Finding the pressure at which Sr2Ti2Se3O3 (Cmmm) reaches a given density

We wish to determine the pressure for which Sr2Ti2Se3O3 (Cmmm) has a density of 5.160 g/cm³, allowing a tolerance of 0.020 g/cm³. Each trial is a calculation with PBE, carried out in VASP. The admissible settings for a run are 0, 1.5, 3, 4.5 and 6 GPa. No other values can be treated.

The first run, at 6 GPa, gives 5.230 g/cm³.
We know from physics that pressure raises the density. With the present value too high, the appropriate next setting is 3 GPa, and the calculation there gives 5.087 g/cm³.
A linear estimate from the last two results places the target near 4.5 GPa. We therefore run at 4.5 GPa, the nearest setting available, and obtain 5.160 g/cm³.
The result is within the tolerance, so the target of 5.160 g/cm³ is met and no further runs are needed.